# Mean nearest-neighbour distance among crystals that contain niobium

Search among 11 crystals that contain niobium for a mean nearest-neighbour distance of 2.09 Å, within 0.03 Å. Each mean nearest-neighbour distance is calculated separately, with PBEsol in the unnamed code.

The mean atomic mass is known for all of them. It is listed below.

\begin{tabular}{lrr}
\hline
candidate & structure & mean atomic mass (u) \\
\hline
Sr2ScNbO6 & C2/c & 40.9 \\
TaNb3O8 & P2/m & 49.0 \\
NbAlPtRu & P4mm & 104.0 \\
NbWMo2 & P4/mmm & 117.2 \\
NbMnSn2 & P2\_1 & 96.3 \\
NbIr3 & Cu3Au type & 167.4 \\
Ca2TiNbO6 & P4/mmm & 31.7 \\
TaNbAs2O10 & Pm & 41.7 \\
Na2TaNbO6 & P4/mmm & 41.6 \\
Ba2YNbO6 & Fm-3m & 55.2 \\
ZrNb2Re & P2/m & 115.8 \\
\hline
\end{tabular}

The choice rests on earlier results for crystals that contain niobium. In these, the mean atomic mass and the mean nearest-neighbour distance mostly rise together. For NbMnSn2, the first candidate, the calculation gives 2.71 Å. The result is above the target. So the next pick is Ca2TiNbO6, with a lower mean atomic mass of 31.7 u. It gives 2.09 Å. This crystal matches the target 2.09 Å. The search stops after two runs.